The share of In replaced by Ga at which InSb (zinc blende) reaches a given density

At which share of In replaced by Ga does the density of InSb (zinc blende) reach 5.597 g/cm³, within 0.005 g/cm³? Calculations with PBEsol in VASP 6.6.1 answer this. We can run the calculation at 0, 25, 50, 75 and 100 % only.

First run: 0 %. Result: 5.661 g/cm³.
The first value was too high, and it came from an end setting. Only one direction is open. The next run uses 25 % and gives 5.652 g/cm³.
The last step helped, but more is needed. So the next run is at 50 %. It gives 5.630 g/cm³.
The direction was right, but the step was too short. So we go on to 100 %. The result is 5.564 g/cm³.
From the last two runs, a straight line puts the target at about 75 %. The nearest setting is 75 %. There we get 5.599 g/cm³.
This is within the tolerance of the target value. We stop here after five runs.